Finding the thickness of a film with (110) faces that gives NaLiCl2 (P4/mmm) a chosen electron affinity

Our goal: tune the thickness of a film with (110) faces until the electron affinity of NaLiCl2 (P4/mmm) comes to 1.14 eV, to within 0.01 eV. Each run is an HSE06 calculation done in VASP 6.6.1. These calculations use structures that were relaxed with a different method, PBEsol. The list of possible settings is short: 5.4, 8.1, 10.7 and 13.4 Å. Nothing outside that list can be run.

The first run is at 8.1 Å, and it gives 1.16 eV.

That is too high, and from one run we can't tell which way to go. So we try 5.4 Å as well, which gives 1.28 eV.

We moved away from the target there. So the next run is on the other side, at 10.7 Å, and gives 1.13 eV.

That is within the tolerance of the target, so the search ends here.